Screening of crystals of the CsCl type by lattice parameter a

The task is to find a crystal with a lattice parameter a of 3.211 Å, within 0.050 Å, among 10 crystals of the CsCl type. Calculations run one by one with TPSS in VASP.

Each candidate's mean atomic mass is known in advance:

```
candidate	mean atomic mass (u)
TaRu	141.01
InI	120.86
TiFe	51.86
FeCo	57.39
MnCo	56.94
CsBr	106.41
AuPd	151.69
NbRu	96.99
CoRu	80.00
VRu	76.01
```

Known trend for crystals of the CsCl type: mean atomic mass and lattice parameter a mostly rise together. The choice of candidates follows this. Candidate 1 is FeCo. The calculated lattice parameter a is 2.817 Å. The result is below the target. CoRu has a higher mean atomic mass (80.00 u) and is tried next. It gives 2.907 Å. Too low. So the next pick has a higher mean atomic mass. NbRu, with 96.99 u, gives 3.168 Å. The target was 3.211 Å. This crystal meets it. No further candidates are needed.